Locating a target value of elastic constant C12 among crystals of space group R3m

We sought, among 15 crystals of space group R3m, a crystal with an elastic constant C12 of 94 GPa, within 4 GPa. The elastic constant C12 was calculated for one candidate at a time with SevenNet-l3i5+D3(BJ) in SevenNet 0.13.0.

For reference, the values of volume per atom obtained in earlier calculations are summarised below for all candidates.

| candidate | volume per atom (Å³) |
|---|---|
| Ga3In2SbAs4 | 26.348 |
| ZnCdSe2 | 25.628 |
| Sb2Te2S | 28.054 |
| ScInCdO4 | 13.959 |
| Cd3Hg4Se3S4 | 27.220 |
| MgCd4O5 | 15.798 |
| Al4In4Sb4As3P | 28.546 |
| Mg2SbI | 33.254 |
| WS2 | 17.317 |
| ZnSnO3 | 12.098 |
| Al4In4Sb4AsP3 | 27.844 |
| Al5As3P2 | 21.608 |
| Cs2SI3Br3 | 38.447 |
| MgScGaO4 | 11.362 |
| Mg4Cd3Se3S4 | 25.020 |

Among crystals of space group R3m, a larger volume per atom has in earlier results mostly gone with a lower elastic constant C12. The selection of candidates was guided accordingly. The first candidate is ScInCdO4, for which the elastic constant C12 comes out at 127 GPa. Being above the target, this result points to a larger volume per atom. Al5As3P2, with 21.608 Å³, was therefore calculated next and gives 65 GPa. A linear estimate from the two most recent results places the target near a volume per atom of 18.030 Å³. The nearest remaining candidate is WS2, with 17.317 Å³, which yields 92 GPa. The search thus ends with this crystal, whose value agrees with the target of 94 GPa within the tolerance.